# Searching films with (001) faces that contain oxygen for a target electron affinity

Which of 9 films with (001) faces that contain oxygen has an electron affinity of 2.79 eV, within 0.10 eV? We calculate the electron affinity one candidate at a time with PBEsol in GPAW 26.7.0. The table below lists the band gap for each candidate, taken from earlier calculations.

```
candidate,crystal structure,film,band gap (eV)
KSbO2(001),C2/c,4.6 Å,2.251
AlHO2(001),Pa-3,11.9 Å,4.292
Si5S2O8(001),–,"9 Å, S at the surface",3.130
CdSnO3(001),Pnma,5.5 Å,0.965
SrWO4(001),I4_1/a,5.9 Å,4.518
ZrTiO4(001),C2/m,14.4 Å,2.619
NbInO4(001),P2/c,7.7 Å,2.631
TiMoN2O2(001),C2/m,12.6 Å,1.310
SnO2(001),–,"8 Å, O at the surface",0.736
```

Past results for films with (001) faces that contain oxygen point the way: a larger band gap has mostly come with a smaller electron affinity, and the choice follows from that.

1. We start with ZrTiO4(001), which gives an electron affinity of 3.68 eV.
2. Being too high, this points towards a larger band gap. The candidate Si5S2O8(001), with a band gap of 3.130 eV, gives 3.64 eV.
3. The result is too high, so the next band gap should be larger. AlHO2(001) has 4.292 eV. It gives 2.74 eV.

That fits the target of 2.79 eV, so this crystal is the answer.